The question here is at which biaxial strain in the (001) plane the strain normal to the plane of Ir2SiGe (P2_1) reaches -1.4 %, within 0.2 %. I answered it with PET-MAD-S 1.6 calculations in UPET. Keep in mind that we can run it at -1.5, -0.75, +0.75 and +1.5 %, and at no other setting.

At -1.5 %, the first calculation gave 1.9 %.

Up to now the value is too high. It is known that a crystal that is stretched in a plane usually gets thinner across it. Following that, the search moves on to +0.75 %, where the result is -0.9 %.

The linear estimate from the two latest runs is about +1.15 %. At +1.5 %, the nearest setting available, the result was -1.7 %.

The two neighbouring settings +0.75 % and +1.5 % give results on either side of -1.4 %, and neither is within the tolerance. The better of them is +1.5 %, with -1.7 %. A straight line between the two results meets the target at about +1.22 %, which falls between the available settings.